We search 10 single layers for an electron affinity of 2.08 eV within 0.10 eV, running HSE06 in VASP 6.6.1 on one candidate after another. The crystal structures come from an earlier relaxation with r2SCAN.

Earlier calculations supply the band gap for every candidate. The table collects these values.

| candidate | band gap (eV) |
|---|---|
| Sc2Sn2S5 | 0.60 |
| CaMg2Cl6 | 7.10 |
| BAs | 1.17 |
| HfTiSe4 | 0.69 |
| Zn3NiBr8 | 3.57 |
| BP | 1.37 |
| PtSnSe2S2 | 2.10 |
| BN | 5.61 |
| BSb | 0.60 |
| HfSn3S8 | 1.69 |

Earlier results for single layers show that a larger band gap mostly goes with a smaller electron affinity. This guides the choice of the next candidate.

The search begins with Sc2Sn2S5. Its electron affinity comes out at 5.26 eV.

That is too high, so the next candidate has a larger band gap: CaMg2Cl6, at 7.10 eV. It gives 2.09 eV.

That value meets the target, which identifies this crystal and ends the search.